This section locates, by PBEsol calculations in Quantum ESPRESSO 7.5, the share of La replaced by Y for which the longitudinal speed of sound of La (fcc) equals 3.26 km/s within 0.04 km/s. Calculations are available only at 25, 50, 75 and 100 %.

A first run at 100 % returns 3.93 km/s. At the extreme setting the first result was too high, which leaves settings on one side only. The next run, at 50 %, gave 3.27 km/s. The target of 3.26 km/s is thus met within the tolerance, and the search stops here.